Finding the biaxial strain in its plane that gives PtSeS (single layer) the wanted band gap

To find at which biaxial strain in its plane the band gap of PtSeS (single layer) comes to 1.315 eV, within 0.009 eV, we ran calculations with PBEsol in CP2K. Calculations can be run only at the following settings: 0, +1, +2 and +3 %.

The first run, at 0 %, gives 1.425 eV. The starting setting sat at the edge of what is available, and the value it produced is too high. That leaves only settings on one side. Running +1 % next gives 1.377 eV. A straight line through the last two runs reaches the target at about +2.3 %. The nearest available setting is +2 %, which gives 1.320 eV. With 1.320 eV at +2 %, the target of 1.315 eV is met after three runs.

All of the runs described above appear in the table below, listed in order of execution.

```
strain (%)  band gap (eV)
0                   1.425
1                   1.377
2                   1.320
```